Question: for which pressure is the minimum direct gap of ZrZnAl2N4 (Pm) equal to 4.26 eV, within 0.01 eV? I settle it with calculations at the GLLB-SC level in GPAW. All structures were first relaxed with PBEsol, and I used them as they were. Only the following settings can be computed: 0, 3, 6 and 9 GPa.

Starting at 0 GPa, I get 4.18 eV.
I began with the setting at the end of the range. The value there is too low, so the remaining candidates all lie on one side, and I continue with 3 GPa, which gives 4.25 eV.
This is within the tolerance, so the search ends here after two runs.